## Looking through crystals that contain tin for a given maximum zone-centre phonon frequency without LO shift

The goal is a maximum zone-centre phonon frequency without LO shift of 765 cm⁻¹, with a tolerance of 20 cm⁻¹, among 14 crystals that contain tin. We work through them one by one with PET-OMat-S+D3(BJ) calculations in UPET 0.3.1. We can start from what earlier calculations tell us, namely the volume per atom of each candidate:

```
candidate         volume per atom (Å³)
Sn3Se4S2 (Cm)                     24.8
TiPtSnSe6 (Cm)                    22.1
Sn2Se3S (P2_1/m)                  25.1
Sn3SeS5 (P3m1)                    23.2
Sn4Se3S5 (P3m1)                   23.8
Li8SnO6 (R-3)                      8.6
Sn3N4 (P6_3/m)                    16.8
Sn3SeS5 (R3)                      23.2
ZrSnN2Cl2 (C2/m)                  17.5
Sn3Se5S (P3m1)                    25.1
Hf2AgIrSn2 (R3m)                  21.4
Na2SnTeO6 (R-3)                   11.8
GeSnSeS3 (P3m1)                   22.0
SiSnC2 (P6_3mc)                   13.1
```

So for crystals that contain tin, the earlier results suggest a rule: when the volume per atom is larger, the maximum zone-centre phonon frequency without LO shift is mostly lower. We use that to pick candidates.

1. We start with Sn3Se4S2, and its maximum zone-centre phonon frequency without LO shift comes out at 295 cm⁻¹.
2. The value is below the target, so we move to SiSnC2, with its smaller volume per atom of 13.1 Å³. It gives 887 cm⁻¹.
3. A linear estimate from the last two results points to a volume per atom of roughly 15.5 Å³. So we take Sn3N4, whose volume per atom is 16.8 Å³, and get 755 cm⁻¹.

That meets the target of 765 cm⁻¹ within the tolerance, so this crystal is the answer. The search took three runs.